## Target lattice parameter c for Hf2Ag (I4/mmm), varying the pressure

Target: a lattice parameter c of 11.8567 Å for Hf2Ag (I4/mmm), within 0.0100 Å, to be reached by adjusting the pressure. Runs use MACE-MPA-0 in MACE. Runs are possible only at 0, 1.5, 3 and 6 GPa.

At 0 GPa the result is 11.9498 Å. Current result too high, and pressure usually shortens the lattice parameters, so the search moves to 3 GPa. Result: 11.7855 Å. A linear estimate from the last two runs points to about 1.7 GPa. The closest available setting, 1.5 GPa, gives 11.8599 Å. This is within the tolerance, so the search ends.

All runs above, in order of execution:

| pressure (GPa) | c (Å) |
|---|---|
| 0 | 11.9498 |
| 3 | 11.7855 |
| 1.5 | 11.8599 |